This search varies the share of Sb replaced by P for Al2SbAs (R3m). The target lattice parameter a is 7.09 Å, within 0.02 Å. Each run is a calculation with PBEsol in GPAW. The available settings are 0, 33.3, 66.7 and 100 %. No other setting can be run.

Run 1 is at 100 %. It gives 6.83 Å.
The value from the first run is too low. That run used an extreme setting, so only one direction is left. We take 33.3 % next. The result is 7.10 Å.
The result is close enough to the target. No further run is needed.